Question: at which share of As replaced by Sb does the lattice parameter a of Ga4As3P (P-43m) reach 5.939 Å, within 0.020 Å? Answered by calculations with PBEsol in Quantum ESPRESSO. Runs can be made only at 0, 33.3, 66.7 and 100 %.

At 33.3 %, the first run gives 5.716 Å. The result falls short of the target. To find the direction, a second run is made at 66.7 %, giving 5.825 Å. The step helped but fell short. Going further, to 100 %, gives 5.935 Å. This is within the tolerance, and the search ends.

All runs described above are listed below in the order in which they were made.

| share replaced (%) | a (Å) |
|---|---|
| 33.3 | 5.716 |
| 66.7 | 5.825 |
| 100 | 5.935 |